For NaBiO2 (C2/c), the strain along [001] under uniaxial stress is varied until the minimum direct gap is 0.827 eV within 0.006 eV. All runs use PBE+D4 in CP2K. No settings other than -1.5, -0.75, 0, +0.75 and +1.5 % are available for runs.

The first run, at 0 %, gives 0.867 eV.

Too high. With one run the direction is unknown, so a second run is made at +0.75 %: 0.839 eV.

Right direction, too short a step. The next run, at +1.5 %, gives 0.811 eV.

No setting meets the tolerance. The target of 0.827 eV lies between the results for the neighbouring settings +0.75 % and +1.5 %, but neither is close enough. The closer is +0.75 %, with 0.839 eV. A straight line between the two reaches the target at about +1.07 %.